Among 10 crystals that contain magnesium, we look for one with an effective hole mass of 0.362 mₑ, within 0.040 mₑ. We calculate candidates one by one with r2SCAN in VASP 6.6.1. The next table collects the band gap for each candidate, as found in earlier calculations.

```
candidate       structure  band gap (eV)
Mg2Zn3TeS4            R3m          0.695
Mg2PN3             Cmc2_1          4.356
MgCd3Se4             Amm2          1.446
MgZnCd2O4             R3m          0.715
MgCdHg2Se4           Pmm2          0.575
MgCdSn2O4              Pm          0.826
MgGeSnS3             P3m1          0.423
MgHfAl2O6             R32          4.514
Sr2Mg3CdBi2Sb2         Cm          1.017
Mg3Zn4HgS8            R3m          2.299
```

Among crystals that contain magnesium, a larger band gap mostly goes with a larger effective hole mass, according to earlier results. This guides our next pick.

We begin the search with MgCdHg2Se4 and obtain 0.174 mₑ. Since the value lies below the target, we move to a larger band gap and take MgCd3Se4, at 1.446 eV. It yields 0.353 mₑ. This crystal meets the requirement, and we end the search.